**Search over pressure for a set minimum optical phonon frequency in MoSi2 (I4/mmm)**

For MoSi2 (I4/mmm), the question is which pressure gives a minimum optical phonon frequency of 292.6 cm⁻¹, to within 1.0 cm⁻¹. It is answered with PBEsol calculations in VASP. Runs can be performed only at 0, 3, 6 and 12 GPa.

The search starts at 12 GPa, which gives 306.3 cm⁻¹. The first run used a setting at one end of the available range, and its value was too high. Only settings on one side therefore remain, and the next is 3 GPa, which gives 285.7 cm⁻¹. By a linear estimate the target lies at about 6.0 GPa. The nearest setting is 6 GPa, and it returns 292.9 cm⁻¹. That is close enough to 292.6 cm⁻¹, and the search finishes here.